Finding the pressure that gives Hf4Co7Ge6 (Im-3m) its target mean nearest-neighbour distance

We look for the pressure that gives Hf4Co7Ge6 (Im-3m) a mean nearest-neighbour distance of 2.470 Å, to within 0.001 Å, using PBEsol in VASP. We can run the calculations only at 0, 2.5, 5 and 7.5 GPa.

We begin with 7.5 GPa, which yields 2.453 Å. The current value is too low. Because pressure usually brings the atoms closer together, the search continues with 5 GPa and gets 2.461 Å.

Drawing a straight line through the last two points puts the target near 2.2 GPa. At 2.5 GPa, the nearest option, we obtain 2.470 Å. The result falls within the tolerance, and the search ends.